Which of 9 crystals that contain tantalum has a formation energy of −0.8305 eV/atom, within 0.0700 eV/atom? Candidates are calculated one after another with LDA in VASP 6.6.1.

Earlier calculations give the following values of mean nearest-neighbour distance for the candidates.

\begin{tabular}{lr}
\hline
candidate & mean nearest-neighbour distance (Å) \\
\hline
TaCuIr3W (R3m) & 2.54 \\
NaLiTa2O6 (Cmmm) & 2.05 \\
TiTa3C4 (P3m1) & 2.04 \\
TaMoN2 (P-6m2) & 2.16 \\
TaNbW2Se8 (P-6m2) & 2.54 \\
ZrTaN2 (P-6m2) & 2.20 \\
TaNbSi (P3m1) & 2.53 \\
TaWSe2S2 (P-6m2) & 2.48 \\
TiTaCu2 (P4/mmm) & 2.58 \\
\hline
\end{tabular}

For crystals that contain tantalum, earlier calculations indicate that the formation energy is mostly higher where the mean nearest-neighbour distance is larger. Candidates are selected with this in mind.

1. The search starts with TaMoN2, for which −0.9716 eV/atom is obtained.
2. The result is too low. ZrTaN2, whose mean nearest-neighbour distance is larger at 2.20 Å, follows and gives −1.8201 eV/atom.
3. The result for ZrTaN2 moved away from the target, against the rule of thumb, so the mean nearest-neighbour distance is not all that counts. The search is continued. Since the value is too low, TaWSe2S2 is calculated next for its larger mean nearest-neighbour distance of 2.48 Å. The result is −0.8750 eV/atom.

The search among the crystals ends here, since this one fulfils the condition.